Dependence of the volume per atom of W3MoS8 (P-6m2) on strain along [0001] under uniaxial stress

Calculations with the unnamed plane-wave code at the PBE+D3(BJ) level are used to find the strain along [0001] under uniaxial stress at which W3MoS8 (P-6m2) has a volume per atom of 17.772 Å³ ± 0.030 Å³. The data set contains runs at -1.2, 0, +1.2 and +2.4 % and at no other settings.

Starting value: 17.403 Å³ at 0 %. +2.4 % is chosen next. The value so far is too low, and stretching a crystal usually gives it more volume. The run with +2.4 % gives 17.779 Å³. That lies within the tolerance, so no further runs are made. Interpolating between the calculated points gives about +2.36 % for exactly 17.772 Å³.